The task is to find which of 10 crystals with the zinc-blende structure has a band gap of 1.05 eV, to within 0.05 eV. The band gap is calculated for one candidate at a time with PW91 in FLEUR. Structural relaxation was carried out separately, with r2SCAN, prior to these calculations. Each candidate's mean atomic mass is known in advance, as shown here.

```
candidate,mean atomic mass (u)
GaAs,72
SiGe,50
TaGe,127
InSb,118
ZnS,49
InAs,95
AlSb,74
AgBr,94
NbN,53
GePb,140
```

Earlier results for crystals with the zinc-blende structure show that those with a higher mean atomic mass mostly have a smaller band gap. This guides the choice of candidates. Starting with AlSb, the band gap comes out at 1.25 eV. The value exceeds the target. We therefore moved to AgBr, whose mean atomic mass is higher at 94 u, and obtained 1.07 eV. The result lies within tolerance of the target of 1.05 eV, so the search closes with this crystal.